### In-plane stress of ZrHf3N2 (Amm2) versus biaxial strain in the (100) plane: search for a target value

The aim is to find the biaxial strain in the (100) plane at which the in-plane stress of ZrHf3N2 (Amm2) reaches -4.409 GPa, within 0.400 GPa. Calculations with SevenNet-l3i5 in SevenNet 0.13.0 are used. Calculations are available only at -1.5, -0.75, +0.75 and +1.5 %.

The run at +1.5 % comes first and gives 3.973 GPa. Because more stretching needs more tensile stress, a value that is too high points to the next setting, -0.75 %. It gives -2.147 GPa. Fitting a straight line to the last two runs puts the target near -1.58 %. At -1.5 %, the nearest available setting, the result is -4.358 GPa. This is within tolerance of the target, -4.409 GPa, and the search ends after three runs.

Summary of all runs in order of execution:

\begin{tabular}{lr}
\hline
strain (\%) & in-plane stress (GPa) \\
\hline
1.5 & 3.973 \\
-0.75 & -2.147 \\
-1.5 & -4.358 \\
\hline
\end{tabular}